# The in-plane stress of V2WO8 (Cmm2) as a function of biaxial strain in the (001) plane

At which biaxial strain in the (001) plane does the in-plane stress of V2WO8 (Cmm2) come to -2.20 GPa, within 0.40 GPa? We answer this with calculations using PBEsol in VASP. The settings available for the runs were -1, -0.5, +0.5 and +1 %, and no others.

The first run, at +1 %, gives 4.04 GPa.

The value so far is too high. Since more stretching needs more tensile stress, the next setting should lie on the side that corrects this, so we try +0.5 %, which gives 2.02 GPa.

A linear estimate from the last two runs puts the target near -0.54 %, so we run at -0.5 %, the closest setting available, and get -1.98 GPa.

Since the result now agrees with the target within the tolerance, no further runs are needed.